The question is which of 10 crystals of three elements has a shear modulus within 2.00 GPa of 25.71 GPa. PET-OMat-S calculations in UPET are done for one candidate at a time.

Values of the mean nearest-neighbour distance from earlier calculations are available for the candidates and are summarised below.

| candidate | structure | mean nearest-neighbour distance (Å) |
|---|---|---|
| NiPdBi2 | P-3m1 | 2.73 |
| CoNiTe2 | R-3m | 2.63 |
| CoCu2Ag | P3m1 | 2.56 |
| Zr2Si3Pb | C2/m | 2.62 |
| Ru3Te5Se | Cm | 2.60 |
| In4Sb3P | Pmm2 | 2.73 |
| TaSiC2 | P-6m2 | 2.03 |
| CoNiMo | P3m1 | 2.54 |
| Fe3HgC | Pm-3m | 2.11 |
| Pb4Se3S5 | Cm | 2.75 |

Earlier results for crystals of three elements show that those with a larger mean nearest-neighbour distance mostly have a lower shear modulus. This was used to guide the choice.

The first calculation is for Zr2Si3Pb and gives 58.45 GPa.

Because the result is too high, Pb4Se3S5 is calculated next, as its mean nearest-neighbour distance of 2.75 Å is larger. It gives 13.39 GPa.

Since the value is too low, the next candidate should have a smaller mean nearest-neighbour distance. CoNiTe2 (2.63 Å) is chosen and gives 18.67 GPa.

Based on the results and the rule used to guide the search, the crystal sought should have a mean nearest-neighbour distance between 2.62 Å and 2.63 Å. None of the remaining candidates falls within these limits, so the search was stopped. The nearest value came from CoNiTe2 (18.67 GPa).